At what strain along [010] under uniaxial stress does the density of Cs2MnTe2 (Ibam) reach 4.302 g/cm³, within 0.005 g/cm³? Calculations with r2SCAN in VASP 6.6.1 are used to answer this. Results can be obtained at -4.5, -3, -1.5 and 0 % and at no other setting.

A first run at -4.5 % gives 4.367 g/cm³. Given that stretching a crystal usually lowers its density, a value that is too high points towards -1.5 %. The run at that setting gives 4.299 g/cm³.

That result lies within the tolerance, and the search is complete. Exactly 4.302 g/cm³ would correspond, on interpolation between the runs, to about -1.63 %.